**ZrO2 (P2_1/c): finding the biaxial strain in the (010) plane that gives a chosen density**

Which biaxial strain in the (010) plane brings the density of ZrO2 (P2_1/c) to 5.778 g/cm³, within 0.006 g/cm³? Calculations with rigid-ion Morse, carried out in LAMMPS 22 Jul 2025, settle this. Runs are possible at -1.5, -1, -0.5 and 0 % and at no other setting.

We begin at -0.5 %. The result is 5.818 g/cm³. The value so far is too high. It is known that stretching a crystal usually lowers its density. The next setting is therefore 0 %, on the side this points to. It gives 5.780 g/cm³. With this result the target is met within the tolerance. In total the search took two runs.